## Selecting from crystals of four elements by minimum direct gap

Which of 12 crystals of four elements has a minimum direct gap of 1.4 eV, within 0.1 eV? The minimum direct gap is calculated for one candidate at a time with r2SCAN in VASP.

The formation energy of each candidate is known from earlier calculations and is listed in the following table.

| candidate | structure | formation energy (eV/atom) |
|---|---|---|
| Ag5PS4Cl2 | Amm2 | −0.406 |
| ZrTiSn2O6 | Fm-3m | −2.460 |
| SrTi2SnO6 | P4mm | −2.944 |
| ScAl2InN4 | I-4m2 | −1.120 |
| Zn2Cd2Se3S | Pm | −0.796 |
| SnPb2Se2S | I4mm | −0.582 |
| Hf2SiSnO8 | Cmm2 | −3.043 |
| Sr2SnPbO6 | I4/m | −2.214 |
| Al2InBN4 | Cm | −0.833 |
| RbNaBeF4 | P6_3 | −3.263 |
| RbHf2GaO6 | P4/mmm | −2.928 |
| Ba3HfGeO7 | I4mm | −3.062 |

Earlier results for crystals of four elements show a tendency for the minimum direct gap to be smaller when the formation energy is higher. This is used to guide the selection.

We start with ScAl2InN4, which gives 2.6 eV.

Since the result is too high, the next candidate should have a higher formation energy. We choose SnPb2Se2S, with −0.582 eV/atom, and obtain 0.3 eV.

A straight line through the last two results puts the target at a formation energy of about −0.839 eV/atom. Of the crystals left, Al2InBN4 comes nearest, with −0.833 eV/atom, and gives 2.5 eV.

A linear estimate from the last two results places the target near a formation energy of −0.708 eV/atom. The closest remaining candidate is Zn2Cd2Se3S (−0.796 eV/atom), which yields 1.4 eV.

This crystal is therefore the one that was sought, and the search ends after four runs.